Among 9 crystals that contain tin, a crystal is sought whose band gap equals 3.94 eV, within 0.10 eV. Each candidate is calculated in turn with PBEsol0 in VASP 6.6.1. Structural relaxation preceded the calculations and was carried out with PBEsol. The table below gives the mean atomic mass of each candidate, which is available in advance.

```
candidate           mean atomic mass (u)
MgSnO3 (R-3)                        38.2
Ge2SnO6 (C2)                        40.0
CsRbSnI6 (F-43m)                   122.1
Rb2SnI6 (Fm-3m)                    116.8
Zn2GeSnO6 (R3)                      41.8
Hf3Sn3N8 (R-3m)                     71.7
Zr3Sn3N8 (R-3m)                     53.0
TiGe2SnO6 (P4/mmm)                  40.8
SnO2 (Pbcn)                         50.2
```

Among crystals that contain tin, a higher mean atomic mass has mostly gone with a smaller band gap in earlier results. The choice of candidate follows this. For the first candidate, Hf3Sn3N8, the band gap comes out as 1.92 eV. The value is below the target. Moving to a lower mean atomic mass, the search turns to MgSnO3 (38.2 u), which gives 5.08 eV. Joining the last two results by a straight line gives a mean atomic mass of roughly 50.3 u for the target. With a mean atomic mass of 50.2 u, SnO2 is the closest of those left, and its result is 3.65 eV. A lower mean atomic mass is needed after this low result, and Zn2GeSnO6, at 41.8 u, is calculated next, giving 3.93 eV. With this value inside the tolerance, the search is complete after four runs.